### Finding the biaxial strain in the (0001) plane at which BN (P-6m2) reaches a target band gap

For BN (P-6m2), we look for the biaxial strain in the (0001) plane that gives a band gap of 6.196 eV within 0.010 eV. Each run is a calculation with G0W0@PBE in VASP 6.6.1. The calculations use structures that had previously been relaxed with rev-vdW-DF2. Each run must use one of the following settings: -3, -2, -1 and 0 %.

We begin at -1 % and obtain 6.040 eV. Too low so far. To find out which way the value moves, we try 0 % and obtain 5.962 eV. The last two runs suggest, by a linear estimate, a setting of about -3.0 %. The closest one available is -3 %, and it yields 6.197 eV. With this value the target of 6.196 eV is met within the tolerance, and the search is finished.